Which of 11 films that contain gallium has an ionisation energy of 6.901 eV, within 0.070 eV? To answer this, the ionisation energy is computed for each candidate in turn, with LDA in VASP. Structural relaxation preceded these calculations and was performed with PBE. Earlier calculations give the following values of band gap for the candidates.

| candidate | crystal structure | film | band gap (eV) |
|---|---|---|---|
| ScGaO3(001) | C2/m | 11.7 Å | 2.36 |
| AgGaS2(110) | – | 8 Å, S at the surface | 1.53 |
| AlGaAsN(11-20) | P3m1 | 7.2 Å | 0.42 |
| GaSb(110) | zinc blende | 8.8 Å | 0.44 |
| GaAlN2(11-20) | P3m1 | 4.8 Å | 1.46 |
| AlGaSbAs(11-20) | P3m1 | 6.3 Å | 0.51 |
| AlGaO3(0001) | R-3 | 8.9 Å | 3.42 |
| GaAlSb2(11-20) | R3m | 4.4 Å | 1.11 |
| AlGa2As3(100) | I-4m2 | 10.2 Å | 0.76 |
| GaInN2(010) | Pmc2_1 | 5.9 Å | 0.84 |
| GaIn2SbAs2(11-20) | P3m1 | 4.4 Å | 1.21 |

Among films that contain gallium, earlier calculations indicate that those with a larger band gap generally also have a higher ionisation energy, and the selection was made on this basis.

The first calculation, for GaAlSb2(11-20), yields an ionisation energy of 5.193 eV. The value falls short of the target. The next candidate therefore has a larger band gap: AlGaO3(0001), at 3.42 eV, which gives 6.947 eV. As the result lies within the tolerance, the search ended with this crystal.